Calculations with Buckingham in LAMMPS determine at which biaxial strain in the (001) plane the maximum zone-centre phonon frequency without LO shift of TiO2 (rutile) reaches 890 cm⁻¹ within 4 cm⁻¹. Calculations are available only at -1.5, -0.75, 0, +0.75 and +1.5 %.

A first run at -1.5 % gives 915 cm⁻¹. The value from the first run, made at an extreme setting, exceeds the target. The search therefore moves to the settings on one side, starting with 0 %, which gives 870 cm⁻¹. A linear estimate from the last two runs puts the target at about -0.67 %. The nearest setting available is -0.75 %, which gives 892 cm⁻¹. The target of 890 cm⁻¹ is thus met within tolerance, after three runs.